### On the choice of strain along [001] under uniaxial stress for a specified volume per atom in Cs2LaYZn2Te6 (C2/m)

The target is a volume per atom of 39.55 Å³ for Cs2LaYZn2Te6 (C2/m), with a tolerance of 0.04 Å³. The strain along [001] under uniaxial stress is varied between runs, each calculated with PBE in the unnamed code. At settings other than -1, 0, +1 and +2 %, no runs could be done.

The calculation at 0 % serves as a starting point and gives 39.04 Å³. It is known that stretching a crystal usually gives it more volume. With the current value too low, the search therefore moves to +1 %, where the result is 39.28 Å³. A straight line fitted through the two latest points meets the target near +2.1 %. The closest setting available, +2 %, yields 39.55 Å³. Since this value satisfies the tolerance, the search terminates after three runs.